**Search over share of Br replaced by Cl for a chosen band gap of BiBrO (P4/nmm)**

The question for this entry: at which share of Br replaced by Cl does the band gap of BiBrO (P4/nmm) reach 2.33 eV, within 0.02 eV? We answer it with PBE+D3(BJ) calculations in VASP 6.6.1. Only 0, 25, 50, 75 and 100 % are available as settings for a run.

At 75 % the result is 2.47 eV. We are above the target and do not yet know which way to move. So the next run is at 50 %, which gives 2.32 eV. This is within the tolerance, and the search is complete after two runs.